This search asks which of 11 sheets that contain bromine has an ionisation energy of 6.776 eV, within 0.050 eV. We calculate the ionisation energy with LDA in GPAW, one candidate at a time. All structures use geometries that rev-vdW-DF2 relaxed beforehand. From earlier calculations, the band gap of every candidate is known:

| candidate | form | band gap (eV) |
|---|---|---|
| InBr | 2 layers | 1.368 |
| SnPbBr4 | single layer | 2.135 |
| PbBr2 | parallel, Br over a deeper Br | 2.412 |
| Al2InTlBr8 | 2 layers | 2.201 |
| GePbPBr | single layer | 0.682 |
| CrBr3 | single layer | 1.344 |
| CrGaS2Br2 | 2 layers | 0.222 |
| MnZnBr4 | 2 layers | 1.093 |
| CdPbBr4 | 2 layers | 2.726 |
| GaSBr | single layer | 1.304 |
| CrSBr | single layer | 0.282 |

In earlier results, sheets that contain bromine whose band gap is larger mostly show an ionisation energy that is higher. The choice of candidates relies on this.

The first candidate is CrBr3, with an ionisation energy of 6.306 eV. The result falls short of the target. We pick SnPbBr4, with a larger band gap of 2.135 eV, and obtain 6.755 eV. That matches the target of 6.776 eV within the tolerance, and the search ends after two runs.